On the strain along [100] under uniaxial stress required for a prescribed volume per atom of Y2GaSn2As (Amm2)

This section determines the strain along [100] under uniaxial stress at which the volume per atom of Y2GaSn2As (Amm2) equals 23.84 Å³ to within 0.01 Å³, using MACE-MPA-0 calculations in MACE. Calculations can be carried out only at -2.4, -1.6, -0.8 and 0 %.

At 0 %, the first calculation yields 23.92 Å³. The current value is too high. It is known that stretching a crystal usually gives it more volume. The search therefore moves to −1.6 %, which yields 23.76 Å³.

Linear estimation from the last two results places the target near −0.80 %. The closest setting available is −0.8 %, where the value is 23.84 Å³. The target, 23.84 Å³, is thus reached within the tolerance after three runs.